We are looking for a crystal among 9 sheets that contain hafnium whose band gap is 0.703 eV, to within 0.100 eV. Each candidate is calculated with optB88-vdW in CP2K, one after the other. Earlier calculations already give the mean nearest-neighbour distance for every candidate. These values are collected here.

```json
[
  {"candidate": "HfS2", "form": "3 layers", "mean nearest-neighbour distance (Å)": 2.54},
  {"candidate": "ZrHfSn2Se8", "form": "single layer", "mean nearest-neighbour distance (Å)": 2.72},
  {"candidate": "HfSe2", "form": "2 layers", "mean nearest-neighbour distance (Å)": 2.68},
  {"candidate": "ZrHf4TiS12", "form": "single layer", "mean nearest-neighbour distance (Å)": 2.51},
  {"candidate": "HfO2", "form": "single layer", "mean nearest-neighbour distance (Å)": 2.09},
  {"candidate": "HfTiS4", "form": "single layer", "mean nearest-neighbour distance (Å)": 2.47},
  {"candidate": "Hf2TiS6", "form": "single layer", "mean nearest-neighbour distance (Å)": 2.49},
  {"candidate": "HfSnO3", "form": "single layer", "mean nearest-neighbour distance (Å)": 2.10},
  {"candidate": "HfNCl", "form": "single layer", "mean nearest-neighbour distance (Å)": 2.27}
]
```

Earlier results for sheets that contain hafnium show that those with a larger mean nearest-neighbour distance mostly have a smaller band gap. We use this to guide the choice of candidates.

We started with HfSnO3, which gives 3.704 eV. The target lies lower, so we went to a crystal with a larger mean nearest-neighbour distance: Hf2TiS6, at 2.49 Å, which gives 0.650 eV. This crystal meets the target within the tolerance, so no further candidates were needed after two runs.